Which of 11 crystals of the WC type has a Young's modulus of 498 GPa, within 20 GPa? To find out, we calculate the Young's modulus with PET-OMAD-S in UPET for one candidate after another.

Earlier calculations provide the mean nearest-neighbour distance for all candidates. They are collected here.

| candidate | mean nearest-neighbour distance (Å) |
|---|---|
| WC | 2.193 |
| PdIr | 2.719 |
| MgPt | 2.698 |
| ZrN | 2.302 |
| LiIr | 2.638 |
| InP | 2.770 |
| IrRu | 2.662 |
| NbN | 2.217 |
| CuRu | 2.603 |
| TaN | 2.216 |
| VN | 2.040 |

In earlier results for crystals of the WC type, the Young's modulus was mostly lower when the mean nearest-neighbour distance was larger. The next candidate is chosen with this in mind.

The first candidate is NbN, whose Young's modulus comes out at 463 GPa. Since the value falls short of the target, WC was taken next because of its smaller mean nearest-neighbour distance of 2.193 Å. The result is 625 GPa. The result lies above the target, so the search moves to a larger mean nearest-neighbour distance. TaN, at 2.216 Å, gives 494 GPa. This crystal is the one the search was for. It took three runs to find it.